**Shear modulus across a set of crystals that contain indium**

We search 13 crystals that contain indium for a shear modulus of 19 GPa, within 2 GPa, calculating one candidate at a time with SevenNet-0+D3(BJ) in SevenNet 0.13.0.

The formation energy of each candidate, known from earlier calculations, is listed below.

```
candidate          formation energy (eV/atom)
AlInCu2O4 (P-3m1)                      -1.551
Al2InAs2P (Cm)                         -0.386
MgZnIn4O8 (F-43m)                      -1.794
ScInO3 (C2/m)                          -2.601
In2TeSe (P3m1)                         -0.369
Sc4InN5 (Immm)                         -1.682
InSbTeSe2 (R3m)                        -0.350
GaIn3Se4 (Cm)                          -0.510
Al2GaInSe6 (R3)                        -0.600
AlInCu2O4 (P2/m)                       -1.585
In3As2P (I-4m2)                        -0.167
GaInCu2O4 (Pmma)                       -1.252
In3BiO6 (R3)                           -1.573
```

Among crystals that contain indium, a higher formation energy has mostly gone with a lower shear modulus in earlier results, and the search uses this as a guide.

We start with InSbTeSe2, which gives 6 GPa.

Being below the target, this calls for a lower formation energy. Al2GaInSe6, at -0.600 eV/atom, gives 19 GPa.

This crystal satisfies the tolerance and is the one looked for, and the search concludes after two runs.